The search covers 9 crystals of space group Imma that contain oxygen. The goal is a lattice parameter a of 6.398 Å within 0.030 Å, calculated for each candidate in turn with PBE+U in VASP 6.6.1.

The mean atomic mass is known for all candidates and appears in the following table.

| candidate | mean atomic mass (u) |
|---|---|
| Li2MnNiO4 | 23.9 |
| CrCoRuO4 | 39.4 |
| CrAlCdO4 | 36.5 |
| Ba2AlFeO5 | 48.6 |
| Fe2PtO4 | 53.0 |
| GaFeBiO4 | 56.9 |
| Gd2CrSbO7 | 54.6 |
| LiMnRhO4 | 32.7 |
| MnGaNiO4 | 35.3 |

The choice follows a trend from earlier results for crystals of space group Imma that contain oxygen. Where the mean atomic mass is higher, the lattice parameter a is mostly larger as well.

For Fe2PtO4, the first candidate, you obtain 6.041 Å. Too low, so you choose GaFeBiO4, whose mean atomic mass is higher at 56.9 u. The calculation gives 6.405 Å. That matches the target of 6.398 Å, and the search ends after two runs.